We seek the biaxial strain in the (001) plane at which the mean nearest-neighbour distance of GeSn (zinc blende) reaches 2.6482 Å within 0.0010 Å, using calculations with GFN1-xTB in tblite. Runs exist for -1.6, -0.8, 0, +0.8 and +1.6 % and for no other setting.

A first run at 0 % gives 2.6385 Å. Because stretching a crystal usually moves its atoms apart, a value that is too low calls for +1.6 %. This gives 2.6489 Å. The target of 2.6482 Å is thus met within tolerance, after two runs. Interpolation between the runs places exactly 2.6482 Å at about +1.492 %.